The goal is to find, among 14 crystals that contain gallium, one with a mean nearest-neighbour distance of 2.00 Å to within 0.03 Å. We compute the mean nearest-neighbour distance candidate by candidate, using PBE in SIESTA 5.4.2.

Already known for each candidate is its mean atomic mass, shown below.

| candidate | mean atomic mass (u) |
|---|---|
| GaIn5As4P2 (Cm) | 83.8 |
| Ga4Ge3 (C2/m) | 71.0 |
| Mg4GaRe (F-43m) | 58.9 |
| Sc2GaPt8Sb (R3m) | 153.5 |
| Al2Ga2SiCO2 (P3m1) | 33.2 |
| ScGaInN3 (P3m1) | 45.3 |
| Ga2In3SbN6 (P3m1) | 57.5 |
| NaGaCd2 (F-43m) | 79.4 |
| Cs2GaBSe6 (P2_1) | 82.0 |
| GaPt6Pb (P4/mmm) | 180.9 |
| AlGa2As3N6 (Cm) | 39.6 |
| GaAlAs2 (Pmn2_1) | 61.6 |
| Al2GaIn3As3P3 (Cm) | 65.5 |
| AlGaAsP3 (P3m1) | 44.1 |

Here is what guides the choice: among crystals that contain gallium, a higher mean atomic mass mostly goes with a larger mean nearest-neighbour distance, going by earlier results.

1. Starting with NaGaCd2, we get a mean nearest-neighbour distance of 3.05 Å.
2. The result exceeds the target, and the search turns to a lower mean atomic mass. The choice is Al2Ga2SiCO2, at 33.2 u, which yields 2.00 Å.

This is the crystal that meets 2.00 Å, and we stop.